We seek the biaxial strain in the (001) plane at which BaCu2S2 (I4/mmm) attains a strain normal to the plane of 1.342 % to within 0.300 %, determining it through PET-MAD-S 1.6 calculations in UPET. Because runs can be performed only at -3, -1.5, +1.5 and +3 %, the discussion that follows is confined to these settings.

A calculation at +3 % provides the starting value of -2.736 %. The result so far was too low, and since a crystal that is stretched in a plane usually gets thinner across it, the next run used +1.5 %, which gave -1.172 %. On a linear estimate the target lies at about -0.9 %, and at -1.5 %, the nearest setting available, one obtains 1.196 %. As this result falls within the tolerance around the target of 1.342 %, the search stopped at this point.